The question is at which biaxial strain in the (001) plane the mean nearest-neighbour distance of BaYSe2F (P4/mmm) reaches 2.658 Å, within 0.002 Å. We answer it with r2SCAN calculations in the unnamed plane-wave code. The available runs are at -3, -2, -1 and 0 % only.

The first calculation is at 0 %, and it gives 2.697 Å. We are too high at the moment. We know that stretching a crystal usually moves its atoms apart. That points to -1 %, which gives 2.684 Å. Fit a straight line to the last two results and the target lands at roughly -3.0 %. At -3 %, the nearest setting, we get 2.659 Å. This is close enough to 2.658 Å, within the tolerance. The search ends after three runs.